The shear strain between [11-20] and [0001] at which Sr3ZrTi2O9 (P-3m1) reaches the wanted mean nearest-neighbour distance

I looked for the shear strain between [11-20] and [0001] at which Sr3ZrTi2O9 (P-3m1) has a mean nearest-neighbour distance of 2.1211 Å, within 0.0004 Å. The runs used MACE-MPA-0+D3(BJ) in MACE 0.3.16. Keep in mind that the settings are limited to 0, +0.75, +1.5 and +2.25 %.

The starting point was 0 %, which gave 2.1266 Å. The first run used a setting at one end of the range, and its value was too high. So only settings on one side are left. Next I tried +1.5 %. It gives 2.1208 Å. This lies within the tolerance of the target. The search took two runs. Between the runs, an interpolation puts exactly 2.1211 Å near +1.422 %.